The aim is a volume per atom of 15.683 Å³ for Ru2PS2Br (P2_1), within 0.030 Å³, and the setting to vary is the biaxial strain in the (001) plane. Each run is an LDA calculation in the unnamed plane-wave code. Keep in mind that the only settings I am able to compute are 0, +0.75, +1.5 and +2.25 %.

Starting at 0 %, I find 15.487 Å³. Since the value is too low and stretching a crystal usually gives it more volume, I shift to +0.75 %. The result there is 15.667 Å³. The result lies within the tolerance of the target, so I am done after two runs.